## Screening films that contain aluminium by work function

This entry follows a search among 10 films that contain aluminium for a work function of 4.36 eV, to within 0.05 eV. Each candidate was calculated in turn with PBE in VASP. For reference, here is the mean nearest-neighbour distance of every candidate, taken from previous calculations.

```
candidate         crystal structure                    film  mean nearest-neighbour distance (Å)
Al2Ru(110)                   I4/mmm                  17.8 Å                                2.573
AlCuSn(110)                       –  8 Å, Sn at the surface                                2.508
AlCo2B(110)                       –   8 Å, B at the surface                                2.195
Al2CoRu(110)                Heusler                  10.4 Å                                2.517
Ca2Sc4Al3(11-20)                  –  7 Å, Ca at the surface                                2.902
MgAl4(10-11)                   R-3m                   7.6 Å                                2.751
Al3NiAg2(110)                P4/mmm                   8.4 Å                                2.630
Al2NiAg(010)                   C2/m                   4.3 Å                                2.549
LaAlGe(110)                  I4_1md                   6.2 Å                                2.696
TiAlSi(001)                       –  7 Å, Al at the surface                                2.550
```

Earlier data on films that contain aluminium point the way here. Those with a larger mean nearest-neighbour distance mostly show a smaller work function.

First in line is TiAlSi(001). Its work function is 4.44 eV.

Too high, so we looked for a larger mean nearest-neighbour distance. The choice is Al2Ru(110), whose mean nearest-neighbour distance is 2.573 Å, and the result is 4.38 eV.

So this is the crystal we were after, and no further candidates need checking.